The uniaxial stress of Zr2Hf2N3 (R3m) is to be brought to 5.032 GPa, within 0.500 GPa, by a suitable choice of strain along [0001] under uniaxial stress. The calculations use PBEsol in VASP 6.6.1. For this question the available settings are -1.6, -0.8, +0.8 and +1.6 %. No other values can be computed.

The first run, at -1.6 %, gives -5.139 GPa. It is known that more stretching needs more tensile stress. As the value obtained so far is too low, the search moves to +0.8 %, and the result there is 2.563 GPa. A straight line through the last two runs reaches the target at about +1.57 %. The nearest available setting is +1.6 %, which gives 5.124 GPa. The target, 5.032 GPa, is reached within the tolerance, so the search ends.